# Finding the biaxial strain in its plane at which ZrSeS (single layer) reaches the wanted film height

For ZrSeS (single layer), the aim is to find the biaxial strain in its plane at which the film height becomes 2.922 Å, within 0.008 Å. This was done with PBEsol, using GPAW. Keep in mind that we can run it at -1.5, 0, +1.5 and +3 %, and at no other setting.

Starting at +1.5 %, the result was 2.973 Å. This is above the target, but a single run doesn't show which way to move. A second run at +3 % gave 2.919 Å. That meets the target within the tolerance, so there was no need to go further. In all, the search used two runs.